Screening crystals of space group I4/mmm for a target longitudinal speed of sound

The aim is to find, among 12 crystals of space group I4/mmm, a crystal whose longitudinal speed of sound is within 0.050 km/s of 4.709 km/s. Each candidate is calculated in turn with EAM in LAMMPS 22 Jul 2025.

The mean atomic mass of each candidate is already known:

| candidate | mean atomic mass (u) |
|---|---|
| Cu4Ag5 | 88 |
| Au3Pt5 | 196 |
| TaPd8 | 115 |
| CoCu3 | 62 |
| Al4Pt | 61 |
| Fe3Pd4Pt | 99 |
| Co2NiCu | 60 |
| MgPd2Pt5 | 152 |
| Fe4Pt | 84 |
| Fe2CoCu | 59 |
| Fe3Co2 | 57 |
| CoAg2 | 92 |

Earlier results for crystals of space group I4/mmm show that those with a higher mean atomic mass mostly have a lower longitudinal speed of sound, which guides the choice. We start with Fe4Pt, whose longitudinal speed of sound comes out as 5.228 km/s. A higher mean atomic mass should lower the result, so TaPd8 (115 u) is calculated next, giving 4.120 km/s. A straight line through the last two points gives a mean atomic mass of about 99 u. We take Fe3Pd4Pt, whose mean atomic mass of 99 u is nearest among those left, and obtain 4.706 km/s. This crystal matches the target of 4.709 km/s within tolerance and is the one sought, found after three runs.